Finding the share of Hf replaced by Ti at which HfN (rock salt) reaches a target lattice parameter a

The question is which share of Hf replaced by Ti gives HfN (rock salt) a lattice parameter a of 4.42 Å, with a tolerance of 0.01 Å. PBEsol calculations in the unnamed code settle it. Runs are restricted to 0, 25, 50, 75 and 100 %, and the search is confined to these settings.

The search begins at 25 %, with a result of 4.44 Å. Too high, but the direction is not yet clear from a single run. A second run at 0 % gives 4.50 Å. Wrong direction. Going to the other side, at 75 %, the result is 4.30 Å. The results at 25 % and 75 % bracket the target. A run at 50 % gives 4.38 Å. No available setting meets the tolerance. The target of 4.42 Å falls between the results of the adjacent settings 25 % and 50 %, with 25 % the closer at 4.44 Å. By linear interpolation the target would be reached at about 33 %.